The target is a mean nearest-neighbour distance of 2.5812 Å for CoRu7 (Pmmm), within 0.0020 Å, and the variable to adjust is the biaxial strain in the (001) plane. Each run was a calculation with SevenNet-l3i5 in SevenNet. For this part of the report, the only settings that could be modelled were 0, +0.8, +1.6 and +2.4 %.

I started at 0 %, which gives 2.6023 Å.

The first run used the setting at one end of the available range, and the value it gave was too high. This meant that only the settings on one side of it were left to try, so the next run used +1.6 %, which gave 2.5822 Å. Since this is within the tolerance, the search stopped at this point, having taken two runs.